We want to find the biaxial strain in the (100) plane at which Y2AgGe2 (P4/mbm) has a volume per atom of 21.655 Å³, give or take 0.040 Å³. To get there, we run PBE in VASP. Keep in mind that the choices are -1, 0, +1 and +2 %. We can't do a run at any other setting.

First try: +2 %, which gives 22.419 Å³. So far the result is too high. The physics helps here: stretching a crystal usually gives it more volume. Following that, we pick 0 %, which comes out at 21.906 Å³. A straight line through the last two runs hits the target at about -1.0 %. The nearest setting we can use is -1 %, which gives 21.671 Å³. This is close enough to 21.655 Å³, within the tolerance, so the search is done after three runs.

All the runs we just went through are collected below, in the order they were made.

```json
[
  {"strain (%)": 2, "volume per atom (Å³)": 22.419},
  {"strain (%)": 0, "volume per atom (Å³)": 21.906},
  {"strain (%)": -1, "volume per atom (Å³)": 21.671}
]
```